Among 9 crystals of space group P3m1, one is sought whose effective hole mass equals 0.318 mₑ to within 0.010 mₑ. Candidates are calculated one by one with PBE+D3(BJ) in GPAW. All structures had been relaxed with PBE before these calculations. Values of the minimum direct gap from earlier calculations are given below for all candidates.

| candidate | minimum direct gap (eV) |
|---|---|
| MgZnCdSe3 | 1.044 |
| GaBP2 | 0.961 |
| Mg4Te3Se | 1.972 |
| Be3HgS4 | 1.065 |
| Zn4Te3Se | 0.600 |
| Zn2CdHgS4 | 0.707 |
| MgZnCdS3 | 1.689 |
| MgZnCdTe3 | 0.976 |
| Al2InAsP2 | 0.938 |

Among crystals of space group P3m1, a larger minimum direct gap has mostly gone with a larger effective hole mass in earlier results. The choice of candidates follows this.

The search starts with Be3HgS4, which gives 0.698 mₑ. A value above the target calls for a smaller minimum direct gap. The choice is Zn4Te3Se, whose minimum direct gap is 0.600 eV, and its result is 0.207 mₑ. A straight line through the last two results puts the target at a minimum direct gap of about 0.705 eV. Of the remaining candidates, Zn2CdHgS4 is nearest, with 0.707 eV. It gives 0.319 mₑ. The target was 0.318 mₑ. This crystal meets it within the tolerance, so the search stops here.